Step by step: reaching a chosen mean nearest-neighbour distance in Ga3InN4 (Amm2) by changing the biaxial strain in the (010) plane

Here we search for the biaxial strain in the (010) plane that gives Ga3InN4 (Amm2) a mean nearest-neighbour distance of 1.968 Å, with a tolerance of 0.001 Å, by running PET-OMat-S+D3(BJ) calculations in UPET 0.3.1. Runs are available at -1.5, -1, -0.5 and 0 % and at no other settings.

The first run, at 0 %, gives 1.978 Å. It helps to recall that stretching a crystal usually moves its atoms apart. With the value too high, this points us toward −0.5 %, which gives 1.973 Å.

From a linear estimate through the last two runs we get about −1.00 %, so we run at the nearest available setting, −1 %. It gives 1.969 Å. This result is close enough to the target, so the search stops after three runs.

To close this part, the following table gathers all the runs in the order they were carried out.

| strain (%) | mean nearest-neighbour distance (Å) |
|---|---|
| 0 | 1.978 |
| −0.5 | 1.973 |
| −1 | 1.969 |